Using VASP 6.6.1 with PBE, I searched for the biaxial strain in the (100) plane at which the density of Hf2GeO6 (C2) comes to 4.30 g/cm³, within 0.01 g/cm³. Calculations were possible at 0, +1.2, +2.4 and +3.6 %, and at no other settings.

Starting at 0 % gives 4.58 g/cm³. Stretching a crystal usually lowers its density. Given that the value is too high, +1.2 % is the sensible next setting, and it gives 4.46 g/cm³.

The last two runs, joined by a straight line, hit the target at roughly +2.8 %. +2.4 % is the nearest setting I can use, and it gives 4.34 g/cm³. Good direction, too small a step. At +3.6 % the result is 4.30 g/cm³. This one is inside the tolerance, and the search ends with four runs.